Task: among 15 films that contain oxygen, find one with a minimum direct gap of 2.091 eV ± 0.100 eV. Candidates are calculated one by one with r2SCAN in the unnamed code. The table below lists the mean nearest-neighbour distance for each candidate, as obtained in earlier calculations.

```
candidate        crystal structure                    film  mean nearest-neighbour distance (Å)
LaBiO4(001)                      –  10 Å, O at the surface                                2.129
HfSiO4(110)               I4_1/amd                   7.0 Å                                1.715
YNbO4(010)                    C2/c                   5.5 Å                                1.908
MgAlInO4(11-20)                R3m                   5.0 Å                                1.895
Sr3SiO(001)                   Pnma                  10.6 Å                                2.636
BaNiO3(11-20)               P6_3mc                   8.4 Å                                2.008
GeSnO4(001)                 P2_1/c                   5.1 Å                                1.854
HfGeO4(101)                 I4_1/a                   4.4 Å                                1.791
PbSeO3(001)                 P2_1/m                  19.2 Å                                1.861
GaInO3(0001)                   R-3                   4.7 Å                                1.987
ZnCdO2(11-20)                 P3m1                  13.5 Å                                1.992
TiO2(001)                 I4_1/amd                  11.9 Å                                1.931
ScAlMgO4(11-20)                R3m                   4.9 Å                                1.891
Ag2SO3(001)                 P2_1/c                  14.1 Å                                1.772
WO3(11-20)                  P6/mmm                  12.4 Å                                1.895
```

In earlier results for films that contain oxygen, the minimum direct gap is mostly smaller where the mean nearest-neighbour distance is larger. This was taken as a guide for the search among films that contain oxygen.

HfSiO4(110) is calculated first: 4.867 eV.

Above target, hence a candidate with a larger mean nearest-neighbour distance: LaBiO4(001) (mean nearest-neighbour distance 2.129 Å) gives 1.176 eV.

A straight line through the last two results puts the target at a mean nearest-neighbour distance of about 2.026 Å. Of those left, BaNiO3(11-20) comes nearest (2.008 Å) and gives 1.075 eV.

The result for BaNiO3(11-20) moved away from the target, against the rule of thumb. The mean nearest-neighbour distance is therefore not all that counts. The search is continued. Since the result is too low, PbSeO3(001) follows, its mean nearest-neighbour distance being smaller at 1.861 Å. It gives 3.737 eV.

By the linear estimate, the mean nearest-neighbour distance should be about 1.952 Å. Nearest among the remaining crystals: TiO2(001), 1.931 Å, giving 2.156 eV.

This crystal is the one sought, and the search ends here.